Our aim is a mean nearest-neighbour distance of 2.2175 Å for Y2C2IBr (single layer), within 0.0005 Å. The setting to vary is the strain along the line at right angles to a shortest lattice vector under uniaxial stress, and each run is a PBE calculation in GPAW 26.7.0. Runs can be done at -3, -1.5, 0, +1.5 and +3 %, but not at any setting in between or beyond.

At +1.5 %, the first result is 2.2225 Å. The current result is too high. Given that stretching a crystal usually moves its atoms apart, the setting 0 % is the sensible next step, and it yields 2.2195 Å. From a straight line through the two latest results, the target should be reached at about −1.0 %. Running at −1.5 %, the nearest option, gives 2.2173 Å. That meets the target of 2.2175 Å. The search is complete after three runs.